## Crystals that contain copper with a prescribed Debye temperature

Problem: which of 11 crystals that contain copper has a Debye temperature of 436.4 K, within 10.0 K? The Debye temperature is calculated with PET-OMat-S in UPET, one candidate at a time. The table below gives the known mean atomic mass of each candidate.

```
candidate,mean atomic mass (u)
CrCuAsI (R3m),79.34
Al3CoNiCu (P4mm),43.69
TiCuW (P4/nmm),98.42
CoCu4 (C2/m),62.62
V2Cu2O7 (C2/m),31.00
Cu7Rh (P-6m2),68.47
AlCo2Cu (P4/mmm),52.10
Ni3CuAg2 (P3m1),75.89
Y4Ti2MnCuO12 (P-1),38.09
NiCuAgSn (Pmm2),87.20
In4CoCu7 (P-3m1),80.25
```

Within crystals that contain copper, earlier results show that candidates with a higher mean atomic mass mostly have a lower Debye temperature. The next candidate is chosen accordingly.

The search begins with NiCuAgSn, which gives 208.9 K. To raise the result, AlCo2Cu is taken next, with a lower mean atomic mass of 52.10 u. It gives 460.2 K. Linear estimate: mean atomic mass about 55.42 u. Nearest remaining candidate: CoCu4, 62.62 u. Result: 377.6 K. The search ends without a match. From the results so far and the rule that guided the search, the wanted crystal should have a mean atomic mass between 52.10 u and 62.62 u, but none of the untried candidates falls in that interval. The closest result was that of AlCo2Cu, at 460.2 K.